We look among 14 crystals that contain potassium for one with a volume per atom of 9.7 Å³, within 1.0 Å³. The volume per atom is calculated for one candidate at a time, with PBE+D3(BJ) in the unnamed plane-wave code.

We already know the mean atomic mass of all candidates. The table shows it.

| candidate | structure | mean atomic mass (u) |
|---|---|---|
| KGe2 | Cmmm | 61.5 |
| KC2 | P6/mmm | 21.0 |
| KI | CsCl type | 83.0 |
| KMgF3 | cubic perovskite | 24.1 |
| KI | rock salt | 83.0 |
| KS8 | Pmmm | 32.8 |
| KPt4S8 | P-3m1 | 82.8 |
| KBr | rock salt | 59.5 |
| KGe2 | P4/mmm | 61.5 |
| KBF3 | P3m1 | 21.4 |
| KI | NiAs type | 83.0 |
| KTaO3 | cubic perovskite | 53.6 |
| KF | rock salt | 29.0 |
| KP2 | CdI2 type | 33.7 |

Earlier results for crystals that contain potassium show that a higher mean atomic mass mostly goes with a larger volume per atom. This guides the choice.

We start with KF. It gives 19.1 Å³. This is too high, so a crystal with a lower mean atomic mass is next: KC2, with 21.0 u. It gives 9.9 Å³. This is the crystal sought. In total, two runs were made.